## Finding the biaxial strain in the (0001) plane at which Hf3Te4 (R-3m) reaches a target density

At what biaxial strain in the (0001) plane does Hf3Te4 (R-3m) reach a density of 9.254 g/cm³, within 0.020 g/cm³? Calculations with PBE+D3(BJ) in VASP can answer that, as follows. Of all the settings one might want, only -1.5, -0.75, 0, +0.75 and +1.5 % can actually be computed.

The first run, at +0.75 %, gives 9.134 g/cm³. Here it helps to recall that stretching a crystal usually lowers its density. The value is currently too low, so the next run uses -0.75 % and gives 9.350 g/cm³. Drawing a straight line through the last two points puts the target near -0.08 %. I used 0 %, the closest available setting, and got 9.243 g/cm³. That is within tolerance of the target, so the search stops here.